The task in this exercise is to find the biaxial strain in the (0001) plane that brings the volume per atom of NaLiNb2O6 (R3) to 11.61 Å³, to within 0.03 Å³, using PET-MAD-S 1.6 as implemented in UPET. Calculations are available only at the following settings: 0, +1.2, +2.4 and +3.6 %.

The first run, at 0 %, gives 11.40 Å³. Recall that stretching a crystal usually gives it more volume. The value so far being too low, the next run takes +2.4 %, and the result is 11.81 Å³. From a linear estimate based on the last two results, the target lies near +1.2 %. At +1.2 %, the closest setting, the result is 11.60 Å³. With this result inside the tolerance, the search ends after three runs.

The table below lists every run described above, in the order in which it was made.

```json
[
  {"strain (%)": 0, "volume per atom (Å³)": 11.40},
  {"strain (%)": 2.4, "volume per atom (Å³)": 11.81},
  {"strain (%)": 1.2, "volume per atom (Å³)": 11.60}
]
```